# Band gap of MgTe (wurtzite) as a function of isotropic strain

For MgTe (wurtzite), the isotropic strain is sought at which the band gap equals 2.09 eV, with a tolerance of 0.02 eV. The values are obtained from calculations with PBEsol in the unnamed plane-wave code. Only the settings 0, +0.6, +1.2, +1.8, +2.4 and +3 % are accessible to calculation.

An initial calculation at +1.2 % yields 2.23 eV.

This value is too high, and a single run does not indicate in which direction to proceed. A second run is therefore made at +2.4 %, giving 2.08 eV.

The value falls within the accepted tolerance, which brings the search to an end after two runs.